### Crystals of two elements: looking for a suitable minimum direct gap

To find a crystal with a minimum direct gap of 4.2 eV (within 0.3 eV) among 10 crystals of two elements, I ran GLLB-SC calculations in GPAW, one candidate after another. For the geometries, I used structures that had been relaxed with PBEsol beforehand.

We already have the mean atomic mass for all of them, as listed here.

```
candidate          mean atomic mass (u)
AlAs (wurtzite)                      51
SnO2 (P3_121)                        50
Al2O3 (R-3c)                         20
InS (Pnnm)                           73
TiC (zinc blende)                    30
CO2 (P6_222)                         15
MgS (rock salt)                      28
Ga2Se3 (P6_122)                      75
NaS (P-62m)                          28
AgH (wurtzite)                       54
```

Among crystals of two elements, a higher mean atomic mass usually goes with a smaller minimum direct gap, at least in earlier results. That steered which candidates I picked. I started with CO2, which came out at 9.9 eV. Too high, so I moved to a crystal with a higher mean atomic mass, namely AgH (54 u), which gave 2.9 eV. Going by a straight line through the last two results, the target should lie at a mean atomic mass near 47 u. I chose SnO2 (50 u), the closest of those not yet tried, and got 4.2 eV. So this is the crystal in question, and the search ended after three runs.